# Reaching a wanted minimum optical phonon frequency in Sr2TiO4 (I4/mmm): a scan of the biaxial strain in the (001) plane

The question here is which biaxial strain in the (001) plane brings the minimum optical phonon frequency of Sr2TiO4 (I4/mmm) to 111.43 cm⁻¹ within 1.00 cm⁻¹. It is answered with PBEsol calculations in VASP 6.6.1. At settings other than 0, +0.5, +1 and +1.5 %, no runs could be done.

We start at 0 %, which gives 114.08 cm⁻¹.

With the first run at the limit of the range and its value too high, only the settings on the far side were left to try. +0.5 % came next and gave 111.48 cm⁻¹.

The result lies close enough to 111.43 cm⁻¹ to count as a match, and the search stopped here.